**Search among crystals that contain magnesium for a target elastic constant C11**

The elastic constant C11 is calculated with MACE-MPA-0 in MACE 0.3.16 for one candidate at a time, until one of 16 crystals that contain magnesium gives 276 GPa within 9 GPa.

Values of formation energy already calculated for the candidates are collected in the following table.

\begin{tabular}{lr}
\hline
candidate & formation energy (eV/atom) \\
\hline
Lu2MgHfO6 (R3) & -3.578 \\
MgHgSe2 (P3m1) & -0.731 \\
MgCdHg8Se10 (P3m1) & -0.357 \\
BaCaMg2O4 (P4/mmm) & -2.520 \\
Mg3ZnO4 (R-3m) & -2.484 \\
Mg2Pb (antifluorite) & -0.049 \\
MgSe (rock salt) & -1.246 \\
Mg3Zn4O7 (R3m) & -2.074 \\
Mg3Cu8Pd (P-4m2) & -0.167 \\
MgZnCd2Se2S2 (P3m1) & -0.832 \\
MgZn4O5 (I-4m2) & -1.805 \\
Mg2GaCuTe4 (I-42m) & -0.581 \\
Mg2Co3Cu3C2 (P-4m2) & 0.098 \\
Mg3GaAu3Sb (R3m) & -0.297 \\
Mg4TeSe3 (P-43m) & -1.158 \\
MgSc2PbO6 (P-6m2) & -2.496 \\
\hline
\end{tabular}

Earlier results for crystals that contain magnesium show that those with a higher formation energy mostly have a lower elastic constant C11. This is used to guide the choice of candidates. The search starts with Mg3Cu8Pd, for which 159 GPa is obtained. Too low. A lower formation energy is chosen next, that of MgSe (−1.246 eV/atom), which yields 116 GPa. MgSe does not follow the rule of thumb, as its result moved away from the target. The formation energy thus does not account for everything, and the search is continued. Since the value is too low, Lu2MgHfO6 is calculated next for its lower formation energy of −3.578 eV/atom. The result is 274 GPa. This crystal is therefore the one that was sought, and the search ends.